Among 9 crystals that contain chromium, which one has a formation energy of -0.8042 eV/atom, within 0.0300 eV/atom? To answer this, we calculate the formation energy with PBE in Quantum ESPRESSO, one candidate after another.

We already know the mean atomic mass of all candidates. It is listed below.

```
candidate         mean atomic mass (u)
CrMoN2 (P3m1)                       44
CrSe (NiAs type)                    65
CrCuS2 (P-3m1)                      45
VCrO4 (Imma)                        28
CrWCN (R3m)                         65
TiCrMoN3 (P3m1)                     40
CrHg2O4 (I4/mmm)                    74
CrFeNi2 (Pmmm)                      56
CrW2N3 (P-6m2)                      77
```

Earlier results for crystals that contain chromium show a pattern. Those with a higher mean atomic mass mostly have a higher formation energy. This guides the choice of candidates. The search starts with VCrO4, which gives -2.1445 eV/atom. The result lies below the target. We therefore turn to a crystal with a higher mean atomic mass: CrSe, at 65 u. Its value is -0.3028 eV/atom. A straight line through the two latest results suggests a mean atomic mass of about 55 u. Since CrFeNi2 lies nearest, at 56 u, it is calculated next. The value is 0.0089 eV/atom. Against expectation, CrFeNi2 moved away from the target. The mean atomic mass is a useful guide, but not a complete one. We proceed. Being above the target, the result points toward a lower mean atomic mass, so we calculate TiCrMoN3 (40 u) and find -0.7926 eV/atom. With this result the target is met. The search ends here.